I sought the biaxial strain in the (111) plane at which the minimum direct gap of Ga8AsP7 (F-43m) reaches 0.910 eV within 0.020 eV, using PBE calculations in VASP. Calculations can be carried out only at the following settings: 0, +0.75, +1.5 and +2.25 %.

My first run used +0.75 % and gave a value of 1.196 eV. The result is too high, but one point cannot show the direction of change, so I added a run at +1.5 %. This gave 1.054 eV. From a linear estimate through the last two points, the target should lie at roughly +2.26 %. I chose +2.25 % as the nearest available setting, which gave 0.914 eV. This lies within the tolerance around the target of 0.910 eV, so I ended the search after three runs.

For reference, I give every run in the following table, in the order in which it was performed.

<table>
<tr><th>strain (%)</th><th>minimum direct gap (eV)</th></tr>
<tr><td>0.75</td><td>1.196</td></tr>
<tr><td>1.5</td><td>1.054</td></tr>
<tr><td>2.25</td><td>0.914</td></tr>
</table>